The question is which of 8 crystals of space group Cmc2_1 has a band gap of 0.91 eV, within 0.10 eV. I calculated the band gap for one candidate at a time, with LDA in SIESTA.

Here is the volume per atom of each candidate, taken from earlier calculations.

| candidate | volume per atom (Å³) |
|---|---|
| LiSi2N3 | 9.5 |
| Ba2PbAs2 | 32.2 |
| Ba2PbP2 | 30.3 |
| LiGe2N3 | 11.0 |
| Si3Ge2C | 16.5 |
| Al3BN4 | 9.0 |
| Sc2GaN3 | 12.2 |
| Sc3BN4 | 11.0 |

For crystals of space group Cmc2_1, earlier results link the two properties in opposite directions. Those with a larger volume per atom mostly have a smaller band gap. I picked candidates on that basis.

Al3BN4 came first. Its band gap is 3.73 eV.

The value is too high. Next came Ba2PbP2, with a larger volume per atom of 30.3 Å³. That gives 0.19 eV.

The value is too low. Next came Si3Ge2C, with a smaller volume per atom of 16.5 Å³. That gives 0.90 eV.

So this is the crystal that meets 0.91 eV.